## Matching a target formation energy within crystals that contain zirconium

Task: among 11 crystals that contain zirconium, find one with a formation energy of -2.768 eV/atom, within 0.100 eV/atom. Method: r2SCAN. Program: the unnamed code. One candidate per run. Each candidate's mean atomic mass is already available:

```
candidate,mean atomic mass (u)
ZrHfSiN3 (I4mm),56.64
ZrHf3Si8 (Cm),70.95
Zr2WN3 (P-3m1),68.05
Ba2CaZr3O9 (P-3m1),48.83
ZrRuN2 (P4/mmm),55.08
ZrHf2CN2 (P3m1),81.37
ZrTiGe (I4/mmm),70.57
Zr3GeO8 (Pmmm),39.52
ZrTiMoN3 (Imm2),46.18
Zr3NbN4 (Pm-3m),52.83
ZrAg (P4/nmm),99.55
```

Among crystals that contain zirconium, a higher mean atomic mass mostly goes with a higher formation energy, according to earlier results. We use this to choose the next candidate.

Zr2WN3 is calculated first. The formation energy is -1.238 eV/atom.

The result is too high. Next is a crystal with a lower mean atomic mass: ZrTiMoN3, with 46.18 u. It gives -1.366 eV/atom.

Too high. So the next candidate has a lower mean atomic mass. This is Zr3GeO8, at 39.52 u. Result: -2.975 eV/atom.

Result: no match found. The target was -2.768 eV/atom. The search rule and the completed runs place the expected mean atomic mass between 39.52 u and 46.18 u. None of the remaining candidates falls in that interval. Closest value: -2.975 eV/atom, for Zr3GeO8.